Finding the biaxial strain in the (0001) plane at which MoS2 (P6_3/mmc) reaches a target minimum direct gap

At which biaxial strain in the (0001) plane does the minimum direct gap of MoS2 (P6_3/mmc) reach 1.894 eV, within 0.020 eV? Calculations with r2SCAN in GPAW 26.7.0 answer this. Before these calculations, the structures were relaxed with PBE+D3(BJ). Calculations can be done at -2.4, -1.6, -0.8 and 0 % and at no other setting.

The first value, obtained at -2.4 %, is 2.107 eV. A value that is too high at the outermost setting leaves a single direction open. The search therefore continues with -0.8 % and obtains 1.902 eV. This agrees with 1.894 eV to within the tolerance, and the search is complete.